### Search for a maximum zone-centre phonon frequency without LO shift target among crystals that contain bismuth

This section searches 9 crystals that contain bismuth for a maximum zone-centre phonon frequency without LO shift of 670 cm⁻¹ within 20 cm⁻¹, calculating one candidate after another with MACE-MPA-0+D3(BJ) in MACE. Earlier calculations give the following values of bulk modulus for the candidates.

| candidate | structure | bulk modulus (GPa) |
|---|---|---|
| InBi4SbTe9 | Cm | 36.70 |
| BiSb3Te6 | Pm | 37.57 |
| AlGaBi2O6 | R-3 | 132.09 |
| LaSc2BiO6 | R3 | 114.06 |
| Ga2In2Bi3As | R3m | 48.57 |
| Sr2TaBiO6 | C2/m | 128.47 |
| Cu2Bi2SeSO2 | P4mm | 91.89 |
| Bi4As2Se3 | P-3m1 | 42.54 |
| Bi2Sb2Te3Se3 | Pm | 31.02 |

In earlier results for crystals that contain bismuth, the maximum zone-centre phonon frequency without LO shift mostly rises with the bulk modulus: a higher bulk modulus goes with a higher maximum zone-centre phonon frequency without LO shift. The candidates are chosen accordingly. Starting with Cu2Bi2SeSO2, the calculated maximum zone-centre phonon frequency without LO shift is 416 cm⁻¹. The value is below the target, which calls for a higher bulk modulus. AlGaBi2O6, at 132.09 GPa, gives 682 cm⁻¹. AlGaBi2O6 meets the target with 682 cm⁻¹.